Among 13 crystals of two elements, we looked for a longitudinal speed of sound of 5.96 km/s, within 0.20 km/s. The longitudinal speed of sound was computed with MACE-MPA-0 in MACE for one candidate at a time.

The known mean atomic mass of every candidate is listed below.

<table>
<tr><th>candidate</th><th>structure</th><th>mean atomic mass (u)</th></tr>
<tr><td>PdTe2</td><td>Pa-3</td><td>120.5</td></tr>
<tr><td>Co7Cu</td><td>C2/m</td><td>59.5</td></tr>
<tr><td>NbW6</td><td>C2/m</td><td>170.8</td></tr>
<tr><td>CoRh</td><td>Fd-3m</td><td>80.9</td></tr>
<tr><td>Fe3Co</td><td>Fm-3m</td><td>56.6</td></tr>
<tr><td>TaPt3</td><td>Cu3Au type</td><td>191.5</td></tr>
<tr><td>Ni3Pd</td><td>P-6m2</td><td>70.6</td></tr>
<tr><td>ScN</td><td>rock salt</td><td>29.5</td></tr>
<tr><td>LaBi2</td><td>Cmmm</td><td>185.6</td></tr>
<tr><td>Al3Cu</td><td>Cmmm</td><td>36.1</td></tr>
<tr><td>Sc2O3</td><td>R-3c</td><td>27.6</td></tr>
<tr><td>Sr3Ca5</td><td>I4/mmm</td><td>57.9</td></tr>
<tr><td>AgBi2</td><td>Cmcm</td><td>175.3</td></tr>
</table>

Among crystals of two elements, a higher mean atomic mass mostly goes with a lower longitudinal speed of sound, according to earlier results. This trend guided the search.

For TaPt3, the first candidate, the longitudinal speed of sound is 4.08 km/s. The value is too low. The next candidate, PdTe2, has a lower mean atomic mass of 120.5 u and gives 3.31 km/s. PdTe2 does not follow the rule of thumb, since its result lies further from the target. The mean atomic mass is not the only factor. To raise the result, we chose Fe3Co, whose mean atomic mass is lower (56.6 u). This gives 6.65 km/s. The linear estimate for the mean atomic mass is 69.8 u. Among those left, Ni3Pd is closest, at 70.6 u. Its value is 5.56 km/s. A straight line through the last two results puts the target at a mean atomic mass of about 65.5 u. Of the remaining candidates, Co7Cu comes nearest (59.5 u). It gives 5.93 km/s. This is the crystal that was sought.